The question addressed here is what pressure gives YScSb4 (Amm2) a lattice parameter c of 16.3993 Å, within 0.0100 Å. It is answered by a sequence of PBE calculations in VASP 6.6.1. Calculations are available only at the following settings: 0, 0.5, 1 and 1.5 GPa.

At 0 GPa, the initial calculation yields 16.5013 Å. So far the result is too high. It is known that pressure usually shortens the lattice parameters. The search therefore moves to 0.5 GPa, which yields 16.4032 Å. This lies within the tolerance around the target of 16.3993 Å, and the search ends after two runs.